The aim is to find the share of S replaced by Se giving HfS2 (CdI2 type) a band gap of 0.833 eV, accurate to 0.030 eV. Each run is an LAK calculation in VASP 6.6.1. The geometries used here come from an earlier relaxation with PBE+D3(BJ). Only the settings 0, 12.5, 50, 75 and 100 % are available for runs.

A first calculation at 100 % yields 0.757 eV.
The first setting tried sits at the edge of the range, and the result was too low. Only settings on one side are left to try. 75 % comes next and yields 0.844 eV.
The result lies within the tolerance, which ends the search after two runs.